This section describes a search among 12 crystals of space group P4/mmm for a volume per atom of 15.69 Å³, with a tolerance of 0.60 Å³. Calculations are performed with PBE in VASP, one candidate at a time. Before the search, the mean atomic mass of each candidate is already available, as shown in the following table.

```
candidate  mean atomic mass (u)
Hg4As2S                  140.61
CoNiSi4                   38.33
Mn4Ni5Pt                  70.83
Ba2TiSnO6                 53.72
CsCaBrCl2                 64.76
MgCuBiBr                  94.18
BaHfTi2O6                 50.75
SiPbB12                   26.07
PrMn2Ge2C                 68.01
MgAlNi6C2                 42.75
BaCaCd2O4                 58.28
TaClO2                    62.10
```

Earlier results for crystals of space group P4/mmm show that those with a higher mean atomic mass mostly have a larger volume per atom. This is used to guide the choice of candidates. The search starts with SiPbB12, which gives 10.42 Å³. The last result falls short of the target. A candidate with a higher mean atomic mass is therefore calculated: MgAlNi6C2 (42.75 u), which yields 10.94 Å³. A higher mean atomic mass is sought in the next candidate because the last result lies below the target. This leads to TaClO2, with 62.10 u, which gives 18.88 Å³. Drawing a straight line through the last two points, the target should sit near a mean atomic mass of 54.33 u. Ba2TiSnO6 is nearest among those left, with 53.72 u, and comes out at 13.79 Å³. From the last two results, a linear estimate points to a mean atomic mass of roughly 56.85 u. Among those left, BaCaCd2O4 is closest with 58.28 u. It returns 16.72 Å³. The search was concluded without a match after five runs. Based on the results obtained and the rule used to guide the search, the sought crystal is expected to have a mean atomic mass between 53.72 u and 58.28 u, but none of the untried candidates falls within this range. The closest result was obtained for BaCaCd2O4, with 16.72 Å³.